### Controlling the density of WMoS4 (Cm) with the biaxial strain in the (100) plane: a worked exercise

Our target is a density of 6.894 g/cm³ for WMoS4 (Cm), with a tolerance of 0.020 g/cm³. The quantity to vary is the biaxial strain in the (100) plane. Calculations are done with PBE+D3(BJ) in VASP. Only the settings -3.6, -2.4, -1.2 and 0 % are available for the calculations.

A first calculation at 0 % yields 6.538 g/cm³. The value so far is too low. We know that stretching a crystal usually lowers its density. This tells us which side to search. The next setting is -1.2 %, and it gives 6.656 g/cm³.

A straight line through the last two runs reaches the target at about -3.6 %. The nearest available setting is -3.6 %. It gives 6.903 g/cm³. The result agrees with the target 6.894 g/cm³ within the tolerance. We stop after three runs.